At which pressure does the minimum optical phonon frequency of CoGe (P2_13) come to 108 cm⁻¹, within 1 cm⁻¹? This is found out here by a series of calculations with SevenNet-0, carried out in SevenNet 0.13.0. Runs are restricted to a fixed set of settings, namely 0, 5, 10, 15 and 20 GPa.

At 0 GPa, the first run gives 101 cm⁻¹. The first run was made at an end of the range, and the value obtained was too low. Only the settings on one side therefore remain, so 10 GPa is tried next. It gives 115 cm⁻¹. The next setting is found with a straight line through the last two runs, which meets the target at about 5.0 GPa. At 5 GPa, the nearest setting available, a value of 108 cm⁻¹ is obtained. This is within the tolerance, so the search is complete.

In the following table, the runs are shown in the sequence in which they were made.

| pressure (GPa) | min. optical phonon at Γ (cm⁻¹) |
|---|---|
| 0 | 101 |
| 10 | 115 |
| 5 | 108 |